# Finding a target band gap among crystals of space group R-3m

Here we have 9 crystals of space group R-3m. We want one whose band gap is 7.8 eV, give or take 0.2 eV. The runs use DD-r2SCANH in VASP, one candidate at a time. The atomic positions and cells had been relaxed with HSE06 before these runs. The known values of the mean atomic mass are these:

```
candidate  mean atomic mass (u)
CaZnO2                       34
LiN3                         12
AlAgS2                       50
NaN3                         16
AlAgO2                       42
KN3                          20
AlAgSe2                      73
LiGaO2                       27
LaCuO2                       59
```

Earlier results for crystals of space group R-3m show a pattern. Those with a higher mean atomic mass mostly have a smaller band gap. We use this to choose the next candidate. The first candidate is AlAgSe2. Its band gap comes out as 2.0 eV. This is too low. So we pick a crystal with a lower mean atomic mass: NaN3, with 16 u. It gives 7.9 eV. So this is the crystal we were looking for.